## Which of the crystals that contain germanium has the wanted longitudinal speed of sound?

Here the question is which of 12 crystals that contain germanium has a longitudinal speed of sound of 6.4 km/s, within 0.1 km/s. To answer it, I calculate the longitudinal speed of sound with LDA in CP2K 2026.2, one crystal at a time.

Earlier calculations give the mean nearest-neighbour distance of each candidate, listed in the table below.

| candidate | structure | mean nearest-neighbour distance (Å) |
|---|---|---|
| Ge4Sn | I-4m2 | 2.485 |
| Cd2Ge | antifluorite | 2.782 |
| Ge7TeSe6 | C2/m | 2.757 |
| Si3Ge5 | P-43m | 2.381 |
| GeS | rock salt | 2.645 |
| SiGe | P-6m2 | 2.356 |
| Ge2SnTe3 | P3m1 | 2.879 |
| GeSnTeSe | R3m | 2.823 |
| Ge3Se2S | Immm | 2.697 |
| CdGeAs2 | I-42d | 2.469 |
| MgGeO3 | R-3 | 1.879 |
| GeSn2Te4 | C2/m | 2.929 |

Earlier results for crystals that contain germanium show that those with a larger mean nearest-neighbour distance mostly have a lower longitudinal speed of sound. I use this to guide my choice. The first candidate is Ge2SnTe3. Its longitudinal speed of sound comes out as 3.6 km/s. The result lies below the target. Next I take SiGe, with a smaller mean nearest-neighbour distance of 2.356 Å, and obtain 6.4 km/s. With this crystal I have found the one with 6.4 km/s, after two runs in all.